This experiment searches 10 crystals of space group Amm2 for a band gap of 2.8 eV, allowing 0.1 eV either way. Each candidate is calculated separately with PBE, using VASP 6.6.1. Earlier calculations give the formation energy for every candidate, as the following table shows.

```json
[
  {"candidate": "Mg3B5C", "formation energy (eV/atom)": -0.1192},
  {"candidate": "La2Ni5Cu5", "formation energy (eV/atom)": -0.2591},
  {"candidate": "Ba2VSbO6", "formation energy (eV/atom)": -2.4003},
  {"candidate": "Ca2ZrTiO6", "formation energy (eV/atom)": -3.1591},
  {"candidate": "CoNi3Pd2", "formation energy (eV/atom)": 0.0338},
  {"candidate": "FeCo9", "formation energy (eV/atom)": 0.0175},
  {"candidate": "Zr2HfTiO8", "formation energy (eV/atom)": -3.2945},
  {"candidate": "CsNa2S3", "formation energy (eV/atom)": -0.8014},
  {"candidate": "W2MoN3", "formation energy (eV/atom)": -0.1769},
  {"candidate": "BaCaZr2O6", "formation energy (eV/atom)": -3.2434}
]
```

A guide for the search comes from earlier results for crystals of space group Amm2. Within this group, a higher formation energy mostly goes with a smaller band gap.

La2Ni5Cu5 is calculated first, and its band gap is 0.0 eV. The result lies below the target, which points to a lower formation energy. The next candidate is Ca2ZrTiO6, with -3.1591 eV/atom, and it gives 3.0 eV. Because the last result exceeds the target, Ba2VSbO6 is taken next for its higher formation energy of -2.4003 eV/atom. Its result is 2.8 eV. With this the search is complete. This crystal meets the target of 2.8 eV within the tolerance.